Finding a crystal of a chosen exciton binding energy among crystals that contain carbon

Target: an exciton binding energy of 2.460 eV, within 0.060 eV, among 12 crystals that contain carbon. Each candidate is calculated in turn with HSE06+BSE in VASP. Relaxation of the structures was done earlier, with HSE06+D3, a different method.

Earlier calculations give the following values of refractive index at 589 nm with excitons for the candidates.

```
candidate,"refractive index at 589 nm, with excitons"
H4CN2O (P2_1/c),1.63
H4SeCN2 (P2_1/c),1.85
GeH9C3Cl (P2_1/m),1.73
H4CSN2 (P2_1/c),1.80
HgH6C2 (P2_1/c),1.92
PbH9C3Cl (P2_1/m),1.86
CO2 (Cmce),1.50
TeH4CN2 (P2_1/c),1.99
H4SeCN2 (Pnma),2.01
SnH9C3Cl (P2_1/m),1.77
H4CSN2 (P-42_1m),1.84
CuCN (P6mm),2.47
```

Previous results for crystals that contain carbon indicate that a higher refractive index at 589 nm with excitons mostly comes with a smaller exciton binding energy. Candidates were chosen with this in mind. First candidate: H4SeCN2 (Pnma). Result: 1.440 eV. The result is too low, so a crystal with a lower refractive index at 589 nm with excitons is taken next: H4CSN2 (P2_1/c), with 1.80. It gives 2.431 eV. The target of 2.460 eV is met by this crystal. The search is complete after two runs.